## The strain along [110] under uniaxial stress that brings BeSe (zinc blende) to a chosen uniaxial stress

The uniaxial stress of BeSe (zinc blende) should come to 1.63 GPa, within 0.30 GPa. The question is which strain along [110] under uniaxial stress achieves this, and MS2 calculations in GPAW 26.7.0 settle it. The calculations could be run only at -2, -1, +1 and +2 %.

The first run, at -1 %, gives -1.52 GPa. So far the value is too low. Physics tells us that more stretching needs more tensile stress. That points the search toward +1 %. The run there gives 1.44 GPa. It lies within the tolerance of the target. No further run is needed.